This section looks for the pressure at which the lattice parameter a of TaMoSe4 (P2/m) comes to 5.855 Å (to within 0.002 Å). The calculations use rev-vdW-DF2 in VASP 6.6.1. Only the settings 0, 0.5, 1 and 1.5 GPa are available for calculation.

We begin at 0 GPa, which gives 5.865 Å. The current value is too high. It is known that pressure usually shortens the lattice parameters, so the appropriate next step is 0.5 GPa, for which the value is 5.854 Å. The value lies inside the tolerance, so the search finishes with two runs.